Finding the biaxial strain in the (001) plane at which RhRu5 (C2/m) has the desired volume per atom

The aim is to find the biaxial strain in the (001) plane at which the volume per atom of RhRu5 (C2/m) comes to 13.627 Å³, within 0.030 Å³. Calculations with PBEsol in CP2K 2026.2 are used for this. The runs are restricted to the settings 0, +0.8, +1.6 and +2.4 %. Intermediate values cannot be computed.

The initial run at 0 % gives a value of 13.463 Å³. It is known that stretching a crystal usually gives it more volume. With the current value too low, this points to +1.6 % as the next setting, which gives 13.796 Å³. Drawing a straight line through the last two results places the target at about +0.79 %. The run is made at +0.8 %, the nearest setting, and gives 13.629 Å³. This agrees with the target of 13.627 Å³ within the tolerance. The search stops.

The table below records each run in the order performed.

```
strain (%)  volume per atom (Å³)
0                         13.463
1.6                       13.796
0.8                       13.629
```